Which of 16 crystals of space group Fmm2 has a mean nearest-neighbour distance of 2.7305 Å, within 0.0400 Å? Mean nearest-neighbour distance is calculated for one candidate at a time with r2SCAN in VASP.

Known values of mean atomic mass for all candidates:

| candidate | mean atomic mass (u) |
|---|---|
| Cs4Si3Te3 | 99.87 |
| CuAg11Sn4 | 107.81 |
| ZrSi3O8 | 25.29 |
| Cs2AgAuBr3Cl3 | 91.67 |
| PtIr7 | 192.58 |
| Pb2SeS3 | 98.26 |
| Mg2Pb2Te3Se | 115.60 |
| La3GeN3O2 | 62.60 |
| ZnAg2GeSe2S2 | 71.98 |
| Ta3Si4Ge2 | 88.94 |
| Fe3Ni4Ir2 | 87.42 |
| Sr7CaIn2Bi2 | 108.42 |
| Ti2AlNiCu12 | 59.00 |
| Al3Cu2Ir | 66.71 |
| Cs4Sn3S3 | 98.40 |
| Cs2Pb2Br5Cl | 111.52 |

For crystals of space group Fmm2, earlier results indicate that the mean nearest-neighbour distance is mostly larger where the mean atomic mass is higher. Candidates are selected accordingly. Candidate 1: Ti2AlNiCu12, result 2.5101 Å. Below target. A candidate with a higher mean atomic mass is taken: Fe3Ni4Ir2, mean atomic mass = 87.42 u, giving 2.4968 Å. The result for Fe3Ni4Ir2 moved away from the target, contrary to the rule of thumb. Mean atomic mass is therefore not the only factor. Since the value is below the target, CuAg11Sn4 is chosen for its higher mean atomic mass (107.81 u). Result: 2.9059 Å. A straight line through the last two results puts the target at a mean atomic mass of about 99.07 u. Of the candidates left, Cs4Sn3S3 comes nearest, at 98.40 u, and it gives 2.9600 Å. Cs4Sn3S3 does not follow the rule of thumb: its result lies further from the target. Mean atomic mass alone does not determine the outcome. Since the value is above the target, Ta3Si4Ge2 is chosen for its lower mean atomic mass (88.94 u). Result: 2.6906 Å. This crystal fits the search, which ends after five runs.